At which pressure does the lattice parameter b of Zr3HfO8 (Amm2) reach 7.140 Å, within 0.007 Å? PET-MAD-S 1.6 calculations in UPET are used to find out. Runs are restricted to 0, 5, 10 and 15 GPa, with no intermediate settings possible.

At 0 GPa, the first calculation yields 7.186 Å.

The search moves to 5 GPa, because the value is too high and pressure usually shortens the lattice parameters. The result there is 7.137 Å.

That matches the target of 7.140 Å within the tolerance, and the search stops here.